This search goes through 12 crystals of space group P-4m2 to find one with a density of states near the Fermi level of 0.124 states/eV per atom, within 0.030 states/eV per atom. Candidates are calculated one by one with PBEsol, using GPAW. The table below lists the volume per atom for each candidate. These values come from earlier calculations.

```
candidate,volume per atom (Å³)
Ge3Sn,25.7
Ge2SnPb,29.9
Mg2Co3Pt3C2,12.5
V2Cu3Ir3,12.8
Ca2FeMoSi2,19.5
AlFeCo3Pd3,12.6
Y3Si2F,22.7
Al3Ga3Cd2,18.4
Al2Ni2CuRu,14.8
La2AgAuSb4,25.3
Ti2MnAl2FePd2,13.4
MnFeCo2Ni4,10.7
```

Earlier results for crystals of space group P-4m2 show that those with a larger volume per atom mostly have a lower density of states near the Fermi level. This rule guides the choice of the next candidate.

Candidate 1 is MnFeCo2Ni4, with a calculated density of states near the Fermi level of 1.035 states/eV per atom.

To lower the result, we choose a larger volume per atom. The candidate Ge2SnPb (29.9 Å³) gives 0.106 states/eV per atom.

The value is within the tolerance. This crystal is therefore the one sought, and the search ends after two runs.